# Finding the thickness of a film with (010) faces that gives Zn2CdO3 (Imm2) the wanted electron affinity

We seek the thickness of a film with (010) faces at which Zn2CdO3 (Imm2) attains an electron affinity of 5.46 eV to within 0.04 eV, determining it through PBE calculations in GPAW. Only the settings 5.1, 10.2, 15.3 and 20.4 Å are accessible to the calculations, which restricts the comparison to these points.

A calculation at 10.2 Å provides the starting value of 5.28 eV. This value is too low, and since a single run cannot show which direction to take, a second run is made at 5.1 Å, giving 4.84 eV. Since the last step led away from the target, the calculation is placed on the other side at 20.4 Å and returns 5.55 eV. With the target enclosed by the values at 10.2 Å and 20.4 Å, a run at the intermediate setting 15.3 Å follows, giving 5.45 eV. As this result falls within the tolerance around the target of 5.46 eV, the search stopped at this point.